Looking for a minimum direct gap of 3.99 eV within 0.20 eV among 12 crystals that contain barium, calculating one candidate at a time with PBE in VASP 6.6.1.

The table below gives the formation energy of each candidate, taken from earlier calculations.

<table>
<tr><th>candidate</th><th>formation energy (eV/atom)</th></tr>
<tr><td>Ba2ZnMoO6 (Fm-3m)</td><td>-2.337</td></tr>
<tr><td>BaCdF4 (R-3m)</td><td>-2.960</td></tr>
<tr><td>Ba3CaBr8 (Pm-3m)</td><td>-2.265</td></tr>
<tr><td>BaSrBi4O12 (P2/m)</td><td>-1.379</td></tr>
<tr><td>BaSrF4 (R-3m)</td><td>-3.888</td></tr>
<tr><td>Ba2SrZr3O9 (Pmm2)</td><td>-3.288</td></tr>
<tr><td>BaTiTe2H2 (Pmm2)</td><td>-0.634</td></tr>
<tr><td>BaCaZr2O6 (Cmcm)</td><td>-3.285</td></tr>
<tr><td>BaSrF4 (P4/mmm)</td><td>-3.887</td></tr>
<tr><td>BaCeNCl3 (Ima2)</td><td>-2.019</td></tr>
<tr><td>BaSrHfSnO6 (I-4)</td><td>-2.814</td></tr>
<tr><td>Ba2Cd2BiAsF2 (P4mm)</td><td>-1.775</td></tr>
</table>

The choice is guided by earlier results for crystals that contain barium, where a higher formation energy mostly came with a smaller minimum direct gap.

1. Run 1 is BaSrF4 (R-3m), and the minimum direct gap comes out as 6.58 eV.
2. Since the value exceeds the target, the next candidate is BaSrHfSnO6, whose formation energy is higher at -2.814 eV/atom. Its result is 3.77 eV.
3. Drawing a straight line through the two latest points suggests a formation energy near -2.898 eV/atom. So next is BaCdF4 (-2.960 eV/atom): 4.08 eV.

So this crystal is the one the search was after. Done after three runs.